Tuning the mean nearest-neighbour distance of Li5Mg (P-6m2) by thickness of a film with (11-20) faces

Li5Mg (P-6m2): which thickness of a film with (11-20) faces gives a mean nearest-neighbour distance of 2.9500 Å, to within 0.0020 Å? Calculations with PET-OMAD-S in UPET should answer this. Possible settings for the runs: 4.6, 6.1, 7.7 and 9.2 Å only.

Began at 7.7 Å and got 2.9709 Å. Result above target, direction not yet known. A further run at 9.2 Å gives 2.9799 Å. Reversed direction after a step the wrong way. The run at 6.1 Å gives 2.9549 Å. The change was in the right direction but too small. Continued to 4.6 Å, which gives 2.9498 Å. That meets the target of 2.9500 Å within tolerance. No further runs needed.